Here the search runs over 14 crystals of space group R-3m. The aim is a shear modulus of 24.7 GPa, within 4.0 GPa, and each candidate is calculated separately with PET-OMat-S in UPET.

The table below lists the volume per atom of each candidate, as known from earlier calculations.

<table>
<tr><th>candidate</th><th>volume per atom (Å³)</th></tr>
<tr><td>TaNbW2Mo4</td><td>16.4</td></tr>
<tr><td>CrFeCo4Ge2</td><td>11.9</td></tr>
<tr><td>Li4NiRu3O8</td><td>9.3</td></tr>
<tr><td>AlNiCu2</td><td>12.3</td></tr>
<tr><td>CoNiMo2Si2</td><td>14.7</td></tr>
<tr><td>Hf5SiN8</td><td>12.5</td></tr>
<tr><td>TaCr4C5</td><td>9.1</td></tr>
<tr><td>FePd</td><td>13.9</td></tr>
<tr><td>Cr3Al4C6</td><td>10.2</td></tr>
<tr><td>Li4PCl</td><td>18.4</td></tr>
<tr><td>AgAu4</td><td>17.9</td></tr>
<tr><td>NaInS2</td><td>21.6</td></tr>
<tr><td>Lu2BiSb</td><td>29.4</td></tr>
<tr><td>K2Pb3Bi</td><td>36.9</td></tr>
</table>

Within crystals of space group R-3m, earlier results show a larger volume per atom mostly paired with a lower shear modulus, and this is what guides the choice here.

The search starts with FePd. Its shear modulus is 62.0 GPa.

This is too high, so the next candidate should have a larger volume per atom: NaInS2, with a volume per atom of 21.6 Å³. It gives 27.2 GPa.

This crystal is therefore the one we were looking for.